Task: find the strain along [010] under uniaxial stress at which the Fermi velocity of TaCoRhRu (Pmmm) reaches 3.939 ×10⁵ m/s, within 0.020 ×10⁵ m/s. Each trial is an r2SCAN calculation in VASP 6.6.1. Before these calculations, the structures had been relaxed with another method, PBEsol. You may choose from -3, -1.5, 0, +1.5 and +3 %, and no other settings are possible.

We start at 0 % and obtain 4.117 ×10⁵ m/s. Next, to find out which way to move from a value that is too high, we run at +3 %: 3.944 ×10⁵ m/s. That is close enough to 3.939 ×10⁵ m/s to lie within the tolerance, so the search stops after two runs.